Which of the crystals that contain carbon has the wanted minimum direct gap

The question is which of these 11 crystals that contain carbon has a minimum direct gap of 1.39 eV, within 0.10 eV. The minimum direct gap is calculated with LDA in Elk, one candidate at a time. These runs start from structures that had already been relaxed with PBE. The table below gives the known mean atomic mass of each candidate.

```
candidate,mean atomic mass (u)
GeSiC2 (P-4m2),31.18
TiC (zinc blende),29.94
SiC (zinc blende),20.05
SnC (wurtzite),65.36
SiC (wurtzite),20.05
SnC3 (P-4m2),38.69
SiC (P3m1),20.05
SnC (zinc blende),65.36
ZrSi2C3 (P6_3mc),30.57
TiSi2C3 (P6_3mc),23.34
HfC (zinc blende),95.25
```

The choice follows a trend seen in earlier results for crystals that contain carbon: those with a higher mean atomic mass mostly have a smaller minimum direct gap.

For SiC (P3m1), the first candidate, the result is 2.82 eV.

The result is above the target, so I moved to a crystal with a higher mean atomic mass, namely SnC3 at 38.69 u. It gives 0.57 eV.

A linear estimate from the last two points places the target near a mean atomic mass of 31.90 u. The nearest candidate left is GeSiC2 (31.18 u), which gives 1.82 eV.

After three runs, the search ends without a match. Going by the results so far and the rule that guided the search, the crystal we want should have a mean atomic mass between 31.18 u and 38.69 u, but none of the untried candidates falls in that window. The closest result was that of GeSiC2, at 1.82 eV.